The task is to find the pressure at which TiSi2O6 (C222) has a lattice parameter a of 5.068 Å, allowing a deviation of 0.007 Å. To do so, we perform calculations with rigid-ion Morse in LAMMPS 22 Jul 2025. In the present case, a calculation can be run at 0, 3, 6 and 12 GPa only.

Our starting point is 0 GPa, which gives 5.111 Å. Our result is too high, and we use what is known to decide the next step. As pressure usually shortens the lattice parameters, the appropriate setting is 6 GPa. With it we obtain 5.029 Å.

Assuming a straight line through the two most recent points, we expect the target at about 3.1 GPa. The run at 3 GPa, the nearest available setting, gives 5.068 Å. The value agrees with the target of 5.068 Å within the tolerance, which concludes the search after three runs.

All of the calculations described above are gathered below, listed in the order in which they were made.

| pressure (GPa) | a (Å) |
|---|---|
| 0 | 5.111 |
| 6 | 5.029 |
| 3 | 5.068 |